### Tuning the density of AlNi (CsCl type) by strain along [111] under uniaxial stress

Calculations with PBEsol in VASP 6.6.1 are used to find the strain along [111] under uniaxial stress that gives AlNi (CsCl type) a density of 6.10 g/cm³, with a tolerance of 0.01 g/cm³. Runs are available at -2, -1, 0, +1 and +2 % and at no intermediate or further settings.

The first calculation is done at 0 % and gives 6.06 g/cm³. So far the result is too low. From physics, stretching a crystal usually lowers its density. Accordingly, -2 % was run next, and it gave 6.14 g/cm³. A linear estimate from the last two results gives about -1.0 %. The closest setting that can be used is -1 %, and it gives 6.10 g/cm³. This is sufficiently close to the target of 6.10 g/cm³, so the search ends after three runs.

The table below lists all runs described above in the order in which they were carried out.

```
strain (%)  density (g/cm³)
0                      6.06
-2                     6.14
-1                     6.10
```